This section determines the pressure at which the mean nearest-neighbour distance of TaNbTe2SeS (P3m1) equals 2.5985 Å to within 0.0020 Å, using r2SCAN+D3(BJ) calculations in VASP. Only the settings 0, 2, 4 and 8 GPa are accessible to the calculations.

A first calculation at 2 GPa gives 2.6088 Å. The current value is too high. It is known that pressure usually brings the atoms closer together. The search therefore moves to 4 GPa, which yields 2.5989 Å. This value meets the target of 2.5985 Å within the tolerance, and no further run is needed.